### Which of the crystals that contain aluminium has the desired minimum direct gap?

The question is which of 12 crystals that contain aluminium has a minimum direct gap of 5.67 eV, within 0.20 eV. The minimum direct gap was calculated for one candidate at a time, with HSE06 in VASP. The geometries used here come from an earlier relaxation with r2SCAN.

For guidance, the table gives the known mean atomic mass of every candidate.

```
candidate             mean atomic mass (u)
ScZn4AlO7 (P6_3/mmc)                  34.3
LiTi2AlO6 (Pmm2)                      22.6
LaSc2AlO6 (P-3m1)                     35.2
Al3SbAs2 (I-4m2)                      58.8
AlGaInN3 (P3m1)                       42.3
AlB2N3 (P3m1)                         15.1
NaAlTeS (Pmm2)                        52.4
Al3GaSb4 (P-43m)                      79.7
AlP (zinc blende)                     29.0
ScAl2N3 (Immm)                        23.5
AlGa4Sb2As3 (R3m)                     77.4
AlIn2SbP2 (P3m1)                      73.4
```

The choice of the next candidate is guided by earlier results for crystals that contain aluminium, in which a higher mean atomic mass mostly coincided with a smaller minimum direct gap.

1. Starting with Al3SbAs2, the result is 1.88 eV.
2. The value is too low. Moving to a lower mean atomic mass, the next candidate was AlB2N3, with 15.1 u, and it gave 5.73 eV.

This crystal is therefore the one that was sought.